Target: a minimum direct gap of 1.281 eV, within 0.007 eV, for Si7Ge8Sn (P-4m2). Setting varied: pressure. Method: PBE0@PBE in GPAW. All calculations use structures previously relaxed with PBEsol. Calculations are available only at 0, 2, 4 and 6 GPa.

Starting at 0 GPa, the value is 1.427 eV. Starting from an end of the range gave a value that was too high. All remaining settings lie on one side, and 4 GPa is next. The result is 1.338 eV. By a linear estimate the target lies at about 6.6 GPa. The run at 6 GPa, the nearest setting, gives 1.285 eV. This is within the tolerance, so the search ends.